To find which of 10 crystals that contain gallium reached a minimum direct gap of 0.7 eV, within 0.1 eV, candidates were calculated singly with LDA in SIESTA 5.4.2. Earlier calculations had already given the formation energy of each candidate, as listed below.

```
candidate         formation energy (eV/atom)
TiZnGaIr (F-43m)                      -0.542
LiGaS2 (P3m1)                         -1.045
Ga3Se2S (Cm)                          -0.631
Ga4Te2SeS (P3m1)                      -0.431
Sc2Ga2InN5 (R3m)                      -1.265
Ga4SbAsP2 (Cm)                        -0.276
GaAgO2 (R-3m)                         -1.543
YGaN2 (Cm)                            -1.372
GaIn3O6 (R3)                          -1.975
Al2GaAs3 (I-4m2)                      -0.439
```

Among crystals that contain gallium, a higher formation energy had mostly gone together with a smaller minimum direct gap in earlier results. The search made use of this.

The calculation for Ga4Te2SeS, the first candidate, gave 0.2 eV.

Since the value was below the target, LiGaS2 was tried next, with a lower formation energy of -1.045 eV/atom. The result was 0.6 eV.

The search stopped at LiGaS2, whose value of 0.6 eV met the target. It had taken two runs.